Finding the strain along [001] under uniaxial stress that gives TiRu (CsCl type) a chosen mean nearest-neighbour distance

Which strain along [001] under uniaxial stress gives TiRu (CsCl type) a mean nearest-neighbour distance of 2.680 Å? A deviation of up to 0.001 Å is accepted. The mean nearest-neighbour distance is calculated with SevenNet-l3i5 in SevenNet 0.13.0. Calculations can be done for 0, +1, +2 and +3 % and for no other setting.

We start at 0 % and get 2.671 Å. Current value: too low. Because stretching a crystal usually moves its atoms apart, we move to +2 %. Result: 2.677 Å. A linear estimate from the last two points gives about +3.0 %. We run the closest available setting, +3 %, and get 2.680 Å. That is within the tolerance, so no further run is needed. Total: three runs.